Finding a crystal with the wanted Debye temperature among crystals that contain ruthenium

Which of 12 crystals that contain ruthenium has a Debye temperature of 592.29 K, within 10.00 K? We calculate the Debye temperature one candidate at a time with PBEsol in the unnamed code. Earlier calculations give the mean nearest-neighbour distance of each candidate, listed below.

| candidate | structure | mean nearest-neighbour distance (Å) |
|---|---|---|
| AlGaRu2 | Heusler | 2.58 |
| RuOsP4 | P2_1/c | 2.27 |
| RuP2 | Pnnm | 2.27 |
| AuRu | WC type | 2.76 |
| RuW | WC type | 2.72 |
| Al2PtRu | P4/mmm | 2.60 |
| Nb4Ru2CN | P-3m1 | 2.30 |
| NbAl2Ru3 | P4/mmm | 2.62 |
| VRu3 | Cu3Au type | 2.66 |
| Ru2SiGe | P4/mmm | 2.56 |
| Sc3AuRu2 | P4/mmm | 2.75 |
| AlRuN2 | P-4m2 | 1.89 |

Past results for crystals that contain ruthenium point the way: a larger mean nearest-neighbour distance has mostly come with a lower Debye temperature, and the choice follows from that.

Our first calculation is for Ru2SiGe and gives 462.53 K. That is too low, so a crystal with a smaller mean nearest-neighbour distance is next: RuOsP4, whose mean nearest-neighbour distance is 2.27 Å. It gives 597.84 K. So this is the one, and no further candidates need checking.